Target: a band gap of 1.095 eV, within 0.090 eV. Candidates: 10 crystals that contain potassium. Method: WC in Elk 10.4.9, one candidate per run. We used structures relaxed with r2SCAN. The table lists the mean atomic mass of each candidate, which is already known.

```
candidate	mean atomic mass (u)
KNbO3 (P4mm)	36.0
KNbSe3 (R3m)	73.8
KNbO3 (R3m)	36.0
KSnP (P6_3mc)	62.9
K2PdBr4 (P4/mmm)	72.0
KLi2Sb (Heusler)	43.7
CsKSn2P2 (P3m1)	78.6
KNbS3 (R3m)	45.6
KMgF3 (cubic perovskite)	24.1
CsK (CsCl type)	86.0
```

The choice follows a trend from earlier results for crystals that contain potassium: where the mean atomic mass is higher, the band gap is mostly smaller. We start with KMgF3. It gives 7.215 eV. This is too high, so a crystal with a higher mean atomic mass is next: CsK, with 86.0 u. It gives 0.000 eV. A straight line gives about 76.6 u for the mean atomic mass. Among the remaining crystals, CsKSn2P2 (78.6 u) is nearest. The result is 0.609 eV. A linear estimate from the last two results points to a mean atomic mass near 72.7 u. The closest remaining candidate is K2PdBr4 (72.0 u). Its result is 1.124 eV. This crystal matches the target of 1.095 eV. No further candidates are needed.